Target density of BN (P-6m2): search over the biaxial strain in the (0001) plane

The aim is to find the biaxial strain in the (0001) plane at which the density of BN (P-6m2) reaches 2.35 g/cm³ within 0.01 g/cm³. Each run uses optB88-vdW in VASP 6.6.1. Only the settings -4.5, -3, -1.5 and 0 % are available for calculation.

At 0 %, the first run yields 2.31 g/cm³. The last result was too low. The relevant physical fact is that stretching a crystal usually lowers its density. Accordingly, -3 % was chosen next. This run gave 2.46 g/cm³.

A linear estimate from the last two runs places the target near -0.8 %. The run at -1.5 %, the nearest available setting, gives 2.38 g/cm³. The search stops at the neighbouring settings -1.5 % and 0 %. The target of 2.35 g/cm³ lies between the two results. Neither of them is within the tolerance. We report -1.5 % as the closest, with 2.38 g/cm³. A straight-line estimate between the two gives about -0.9 %.